Calculations with PBEsol in Quantum ESPRESSO 7.5 were used to establish the biaxial strain in the (001) plane at which AlSb (zinc blende) attained a Poisson's ratio of 0.249, with a tolerance of 0.002. The grid of settings comprised 0, +1.5, +3 and +4.5 % only.

A first calculation was made at 0 % and gave 0.270. A value that was too high came from the first run, which used an extreme setting. The remaining settings all lay on one side, so +1.5 % was taken next, with a result of 0.259.

A linear estimate from the last two runs placed the target near +2.9 %, so the next run was made at +3 %, the closest available setting. It gave 0.249. The result met the target of 0.249 within the tolerance, so no further runs were made.